# A target minimum direct gap among crystals that contain gallium

Problem: which of 12 crystals that contain gallium has a minimum direct gap of 0.730 eV, within 0.070 eV? The minimum direct gap is calculated with LDA in GPAW, one candidate at a time. Before these calculations, the structures were relaxed with r2SCAN+D3(BJ).

Known in advance for every candidate: the mean atomic mass.

```
candidate            mean atomic mass (u)
Ga2TeS2 (I4_1md)                       66
Ga6TeSe5 (Cm)                          78
GaTe (P6_3/mmc)                        99
Ga3SbTe4Se2 (Pm)                      100
GaB3PN3 (Pmm2)                         22
GaN5O14 (I-4)                          18
Ga6In2Te3Se5 (P3m1)                    89
Ga4Se3S (Cm)                           68
GaSeBr7 (Pc)                           79
GaIn3Se3S (Cm)                         85
Ga4TeSe3 (P-3m1)                       80
GaSe (P-6m2)                           74
```

The choice is guided by earlier results for crystals that contain gallium: in these, a higher mean atomic mass mostly comes with a smaller minimum direct gap.

1. First candidate: Ga6TeSe5, with 0.610 eV.
2. To raise the result, GaSe is taken next, with a lower mean atomic mass of 74 u. It gives 0.757 eV.

This is the crystal that was looked for. The search took two runs.